Search for Si3N4 (P31c): at what shear strain between [0001] and [11-20] is the band gap equal to 6.08 eV, within 0.01 eV? Each run is an HSE06 calculation in VASP 6.6.1. Runs are available only at 0, +1.8, +3.6 and +5.4 %.

Run 1 at +1.8 % gives 6.13 eV. The result is too high. One point does not give a direction. So the next run is at +5.4 %, giving 6.01 eV. A straight line through the two latest runs meets the target at about +3.3 %. At +3.6 %, the nearest setting, the run gives 6.08 eV. That is close enough to 6.08 eV. Search done after three runs.